This page records a search for the strain along [010] under uniaxial stress at which the band gap of Ge8Te3Se4S (Pm) comes to 0.678 eV, with a tolerance of 0.006 eV. All runs use r2SCAN in VASP. The geometries used here come from an earlier relaxation with rev-vdW-DF2. We can run calculations at 0, +1.5, +3 and +4.5 % and at no other settings.

At 0 %, the first value obtained is 0.534 eV. The first setting tried sits at the edge of the range, and the result was too low. Only settings on one side are left to try. +3 % comes next and yields 0.668 eV.

The direction was right but the step too short. A run further on, at +4.5 %, gives 0.682 eV. That is close enough to the target of 0.678 eV, and the search stops after three runs.

Summary of runs, earliest first:

| strain (%) | band gap (eV) |
|---|---|
| 0 | 0.534 |
| 3 | 0.668 |
| 4.5 | 0.682 |